Which of the 9 crystals of space group C222 reaches an effective electron mass of 0.128 mₑ, within 0.020 mₑ? The candidates are calculated in turn with r2SCAN, using VASP.

Earlier calculations give the band gap for each candidate, as shown below.

| candidate | band gap (eV) |
|---|---|
| Mg3Te2Se | 1.838 |
| Zr2HfTiO8 | 3.432 |
| Y2Sc5GaN8 | 0.748 |
| Zr2GeO6 | 5.046 |
| Si2CO6 | 6.676 |
| HfSn3O8 | 3.180 |
| Al2GaN3 | 3.827 |
| Zn3Te2Se | 0.849 |
| Si2GeO6 | 5.358 |

For crystals of space group C222, earlier results indicate that a larger band gap mostly goes with a larger effective electron mass, and the choice of candidates is guided by this. The search opens with Si2GeO6. Its effective electron mass is 0.536 mₑ. The value is above the target, which points to a smaller band gap. Accordingly, HfSn3O8 (band gap 3.180 eV) is calculated and gives 0.337 mₑ. According to a straight line through the last two points, the target lies at a band gap of about 0.893 eV. The remaining candidate closest to this is Zn3Te2Se (0.849 eV), giving 0.087 mₑ. The value is below the target, which points to a larger band gap. Accordingly, Mg3Te2Se (band gap 1.838 eV) is calculated and gives 0.187 mₑ. The search is therefore concluded without a crystal that meets the target of 0.128 mₑ. On the evidence collected and by the search rule, the band gap of the wanted crystal should lie between 0.849 eV and 1.838 eV. No candidate that has not yet been computed lies in this range. Of the crystals examined, Zn3Te2Se came closest, with 0.087 mₑ.